The question is at which strain along [001] under uniaxial stress the volume per atom of ScAl2GaN4 (P4mm) reaches 9.46 Å³, within 0.01 Å³. We answer it with PBEsol calculations in VASP. Keep in mind that the calculations are available at -1, 0, +1 and +2 % and at no other settings.

The first run, at 0 %, gives 9.42 Å³. At this point the result is too low. It is known that stretching a crystal usually gives it more volume. Following that, the next run uses +2 %, and the value there is 9.50 Å³. A linear estimate from the last two runs puts the target near +1.0 %. We run at +1 %, the closest available setting, and get 9.46 Å³. This falls inside the tolerance, so no further runs are needed. In total the search took three runs.